**Formation energy search among crystals that contain sodium**

Candidates: 8 crystals that contain sodium. Target formation energy -0.2578 eV/atom ± 0.0600 eV/atom. One calculation per candidate, PBE, CP2K. Known values of volume per atom from previous calculations, per candidate:

| candidate | structure | volume per atom (Å³) |
|---|---|---|
| NaPSeS | R3m | 20.445 |
| Na6TeC | Pmmm | 33.290 |
| BaNaCuO2 | C2/c | 18.590 |
| NaBiS2 | R-3m | 24.526 |
| Na2InAuP2 | P-4m2 | 21.863 |
| Na2Sb2SeS3 | Imm2 | 23.613 |
| NaTa2AgO6 | R3 | 12.213 |
| NaAgSn | P6_3/mmc | 23.314 |

Among crystals that contain sodium, those with a larger volume per atom have mostly had a higher formation energy in earlier results, so the search uses volume per atom as a guide.

Began with NaAgSn, which gives -0.1295 eV/atom. Too high, so the search moves to a smaller volume per atom. Na2InAuP2, with 21.863 Å³, gives -0.2301 eV/atom. Accepted as the crystal looked for. Total: two runs.